Matching a prescribed formation energy within a set of crystals that contain lutetium

Calculations with PBE in Quantum ESPRESSO are used, one candidate at a time, to find which of 11 crystals that contain lutetium has a formation energy of −1.2386 eV/atom to within 0.1000 eV/atom. Values of the mean nearest-neighbour distance, known from earlier calculations, are collected below for all candidates.

```
candidate,structure,mean nearest-neighbour distance (Å)
LuInAg2,Heusler,2.993
LuAlO3,R-3c,1.949
Lu2ScInN4,R3m,2.319
LaLu2ScO6,P3m1,2.218
LuScO3,C2/m,2.128
Lu2Sc3N5,Immm,2.280
Lu2InN3,Immm,2.340
LuYGa2O6,P4/mmm,2.064
LuAlGaN3,Imm2,2.094
LaLuAl2O6,P4/mmm,2.010
La2LuAlO6,Pm,2.026
```

Among crystals that contain lutetium, a larger mean nearest-neighbour distance has mostly gone with a higher formation energy in earlier results, and the choice of candidates follows this.

For LuAlO3, the first candidate, the formation energy comes out as −3.2926 eV/atom.

With the value too low, Lu2InN3 follows, having a larger mean nearest-neighbour distance of 2.340 Å. It gives −1.1721 eV/atom.

The tolerance is satisfied, which identifies this crystal as the one the search was looking for.